I wanted to find out which of 13 crystals that contain indium had a band gap of 1.812 eV, within 0.060 eV. The candidates were calculated one at a time with optB86b-vdW in VASP. Before these calculations, all structures had been relaxed with PBE.

The mean atomic mass of each candidate was already known and is listed in the following table.

```
candidate      structure  mean atomic mass (u)
InAuSe            P4/mmm                 130.3
Cs2LiInBr6         Fm-3m                  86.7
AlInCdO4            Imma                  45.5
Ga3InO6              R-3                  42.0
In4AsP3               Cm                  78.4
In4SbAs2P             Cm                  95.2
InCu7O4             C2/m                  52.0
GaInN2            P4/mmm                  53.1
La2Ga5In5Ni        I-4m2                  96.9
In2AsP                Cm                  83.9
InAlN2            Pmc2_1                  42.5
In4As3P               Cm                  89.4
InP          zinc blende                  72.9
```

Earlier results showed a trend for crystals that contain indium: those with a higher mean atomic mass mostly had a smaller band gap. This guided which candidate was tried. The first calculation was for In4SbAs2P, and the result was 0.000 eV. Because the result was too low, the search turned to a lower mean atomic mass. Ga3InO6, with a mean atomic mass of 42.0 u, gave 1.804 eV. This was the crystal that was being looked for, so the search ended.